The target is a mean nearest-neighbour distance of 2.0173 Å, within 0.0200 Å. The candidates are 13 crystals of space group Pmm2 that contain carbon. One candidate at a time is calculated with PBE in VASP 6.6.1. The candidates and their known mean atomic masses are listed below.

| candidate | mean atomic mass (u) |
|---|---|
| ZrTa3C4 | 85 |
| TiCdSeC | 63 |
| Zn6B2C3O3 | 36 |
| TaSi3SnC3 | 52 |
| Si3GeSnC3 | 39 |
| TaWC2 | 97 |
| Ta2SiC | 100 |
| TaVC2 | 64 |
| VGeSnC | 64 |
| Cu6B2C3O3 | 35 |
| ZrGeSnC | 74 |
| ZrSi5Ge2C4 | 35 |
| SiC | 20 |

For crystals of space group Pmm2 that contain carbon, the mean atomic mass and the mean nearest-neighbour distance tend to rise together. A higher mean atomic mass usually means a larger mean nearest-neighbour distance. The search uses this pattern.

The first candidate is Zn6B2C3O3. Its mean nearest-neighbour distance comes out as 1.7637 Å.

The value is too low. The search moves to a higher mean atomic mass. For TaVC2, with 64 u, the result is 2.1824 Å.

The linear estimate from the last two results is a mean atomic mass of roughly 53 u. TaSi3SnC3, with 52 u, is the closest of those left, and its result is 2.0206 Å.

The crystal matches the target within the tolerance. No further candidates are needed.